Screening crystals that contain niobium for a prescribed density

We search 10 crystals that contain niobium for a density of 3.7 g/cm³, allowing a tolerance of 0.3 g/cm³. Each candidate is treated individually with VASP 6.6.1 at the PBEsol level.

The candidates and their known mean atomic mass are listed as follows.

| candidate | structure | mean atomic mass (u) |
|---|---|---|
| NbCu2Pt | P4/mmm | 103.77 |
| TaNbCl8 | P422 | 55.75 |
| NbVW2Si5 | Cm | 72.44 |
| Ti2Ta2NbNi5 | P4/mmm | 84.40 |
| Ti2NbAl9 | C2/m | 35.96 |
| HfTiTaNbN4 | P2 | 69.53 |
| NbBiO4 | Pmn2_1 | 60.98 |
| Nb7Pt6 | R-3m | 140.06 |
| TaNbIn2Se4 | P-6m2 | 102.42 |
| HfNbMo2C2 | P3m1 | 81.22 |

Among crystals that contain niobium, previous calculations indicate that a higher mean atomic mass generally accompanies a higher density, and the selection is made accordingly.

1. The search starts with NbBiO4, which gives 7.3 g/cm³.
2. With the result too high, Ti2NbAl9 is selected for its lower mean atomic mass (35.96 u). Its calculated value is 3.8 g/cm³.

Accordingly, this is the crystal in question, and the search ends here.